Among 10 aluminium-doped crystals, one with a substitution energy of -2.665 eV, within 0.100 eV, is sought. Candidates are calculated one at a time with PBE in VASP. Earlier calculations supply the distance to the site's neighbours for all candidates, which are listed here.

| candidate | crystal structure | defect | mean distance to neighbours (Å) |
|---|---|---|---|
| BaLaGaO4 | P2_12_12_1 | Al-doped, cell of 28 atoms | 1.79 |
| Mg2SiSnN4 | I-4 | Al-doped, cell of 32 atoms | 1.89 |
| ZnPt6Sn | P4/mmm | Al-doped, cell of 32 atoms | 2.79 |
| NiSi2 | fluorite | Al-doped, cell of 24 atoms | 2.40 |
| TaSiC2 | R3m | Al-doped, cell of 28 atoms | 2.07 |
| SiGeSnN4 | Imma | Al-doped, cell of 28 atoms | 2.02 |
| SiGe3Sn2 | P3m1 | Al-doped, cell of 24 atoms | 2.54 |
| Si2Ge3SnN8 | Pm | Al-doped, cell of 28 atoms | 1.84 |
| MgZn2O3 | P3m1 | Al-doped, cell of 36 atoms | 1.82 |
| ScTi3N4 | Pm-3m | Al-doped, cell of 32 atoms | 2.09 |

Within aluminium-doped crystals, distance to the site's neighbours and substitution energy mostly rise together in earlier results, with a larger distance to the site's neighbours giving a higher substitution energy. This guides which candidate comes next.

Calculated first, Al-doped SiGeSnN4 gives a substitution energy of -1.315 eV. That lies above the target. Choosing a smaller distance to the site's neighbours leads to Al-doped BaLaGaO4, at 1.79 Å, which gives -2.821 eV. By a straight line through the last two results, the target lies at a distance to the site's neighbours of roughly 1.81 Å. Next is Al-doped MgZn2O3 (1.82 Å), with a result of -2.652 eV. It is therefore the crystal that was sought, and no further candidates need checking.